### Dependence of the mean nearest-neighbour distance of Hf2WMoN4 (C2/m) on strain along [010] under uniaxial stress

At which strain along [010] under uniaxial stress does the mean nearest-neighbour distance of Hf2WMoN4 (C2/m) equal 2.220 Å, within 0.001 Å? The question is answered by PET-OMat-S calculations in UPET. The admissible settings for a run are limited to -1.2, 0, +1.2 and +2.4 %.

The first run, at 0 %, gives 2.223 Å.

At this stage the result was too high. It is known that stretching a crystal usually moves its atoms apart. Accordingly, the search moved to -1.2 %, where the calculated value was 2.220 Å. As this is within the tolerance of the target value, no further runs were made. The search required two runs.